Using VASP with rev-vdW-DF2, 13 crystals of the CdI2 type are screened one at a time for a shear modulus of 38 GPa, within 1 GPa. Earlier calculations give the volume per atom for every candidate, as listed below.

```
candidate,volume per atom (Å³)
MgCl2,22.1
NiCl2,19.4
ZrTe2,29.7
SiSe2,21.6
CoBr2,23.7
WSe2,20.5
NiBr2,23.2
PdO2,11.4
ZrSe2,25.1
TiTe2,26.5
VS2,16.7
TaSe2,21.8
GeSe2,23.0
```

Guided by earlier results for crystals of the CdI2 type, where a larger volume per atom mostly came with a lower shear modulus, the search picks candidates accordingly. Run 1: ZrSe2, with 24 GPa. That is too low, so a crystal with a smaller volume per atom is next: NiCl2, with a volume per atom of 19.4 Å³. It gives 17 GPa. Contrary to the trend, NiCl2 moves the result away from the target. The search proceeds with volume per atom as a rough guide only. Next, PdO2, picked for its smaller volume per atom of 11.4 Å³ because the last value was too low. It returns 46 GPa. With the result too high, the search moves to VS2, whose volume per atom is 16.7 Å³, a larger value. It yields 38 GPa. This is the crystal the search was looking for, so it ends here.